## Finding the right share of Al replaced by Ga for the lattice parameter a of Al4Ni3Pt (R3)

In this part we want to find the share of Al replaced by Ga at which the lattice parameter a of Al4Ni3Pt (R3) reaches 6.6382 Å, within 0.0009 Å. To answer this we ran calculations with PET-OMat-S in UPET. The calculations could be done at 0, 6.25, 12.5 and 25 % only.

We started at 6.25 % and got 6.6354 Å.

Since this is too low and we do not yet know which way the value changes, we also ran 12.5 %, which gives 6.6399 Å. We could not find a setting that hits 6.6382 Å within the tolerance. It sits between the results of the neighbouring settings 6.25 % and 12.5 %. Of these, 12.5 % comes closest with 6.6399 Å. Drawing a straight line between them suggests the target would be reached at about 10.1 %.